Calculations with rigid-ion Morse, done in LAMMPS, are used to find the pressure at which the volume per atom of SnSiO4 (Pmmm) comes to 9.98 Å³, within a tolerance of 0.03 Å³. For reference, the available settings are 0, 5, 10 and 20 GPa, and no others.

Starting at 0 GPa, the calculation gives 10.17 Å³.

The value so far is too high. Since pressure lowers the volume per atom, the next run moves to 5 GPa, which gives 9.98 Å³. With 9.98 Å³ at 5 GPa, the target is met.